Calculations with GFN1-xTB in tblite are used to find the biaxial strain in the (010) plane at which the volume per atom of AlGa2InP4 (Pm) matches 23.30 Å³, with a tolerance of 0.03 Å³. Runs were possible at 0, +0.5, +1 and +1.5 % only, and the discussion below is confined to these settings.

At +1 %, the initial calculation yields a value of 23.21 Å³. At +1.5 %, the calculation gives 23.36 Å³. This setting was selected because the preceding value was too low and because stretching a crystal usually gives it more volume. A linear interpolation between the results for +1 % and +1.5 % suggests that the target of 23.30 Å³ would be reached at approximately +1.30 %. These two settings are neighbours, however, and neither yields a result within the tolerance, so the search ends without a match. The closer of them is +1.5 %, with 23.36 Å³.